We looked for the strain along [001] under uniaxial stress at which BiO2 (C2/c) has a volume per atom of 14.27 Å³, to within 0.01 Å³, using TM in VASP 6.6.1. Only the settings 0, +1, +2 and +3 % were available for the runs.

A first run was made at 0 % and gave 14.13 Å³.

Because stretching a crystal usually gives it more volume and the last result was too low, the next setting followed directly: +1 %. Its run gave 14.20 Å³.

The last two runs, joined by a straight line, pointed to about +2.0 %. The next run was at +2 %, the nearest available setting, and gave 14.27 Å³.

This was close enough to 14.27 Å³, which ended the search after three runs.